# Finding the pressure at which Ta2O5 (C2/c) reaches a target lattice parameter a

The question: at which pressure does the lattice parameter a of Ta2O5 (C2/c) reach 12.658 Å, within 0.009 Å? We answer it with PBEsol calculations in VASP. Only 0, 3, 6 and 9 GPa can be used as settings.

The first run is at 0 GPa. It gives 12.838 Å. The value so far is too high. Since pressure usually shortens the lattice parameters, the next setting is 6 GPa. It gives 12.714 Å. The last two runs define a straight line. It meets the target at roughly 8.7 GPa. At 9 GPa, the nearest setting, we get 12.657 Å. This is within the tolerance. The search ends after three runs.